### Effect of biaxial strain in the (0001) plane on the mean nearest-neighbour distance of Al6Ni (R-3m)

To find the biaxial strain in the (0001) plane that gives Al6Ni (R-3m) a mean nearest-neighbour distance of 2.623 Å (within 0.003 Å), we ran a series of PBEsol calculations in VASP 6.6.1. For this question, the choice is limited to -3.6, -2.4, -1.2 and 0 %, since those are the only settings at which runs are possible.

Run 1 is at 0 % and yields 2.659 Å. The current value is too high, and stretching a crystal usually moves its atoms apart. This points to −2.4 % as the next setting. The run gives 2.621 Å. That result is close enough to the target, and the search ends. Exactly 2.623 Å corresponds, by interpolation between the runs, to about −2.27 %.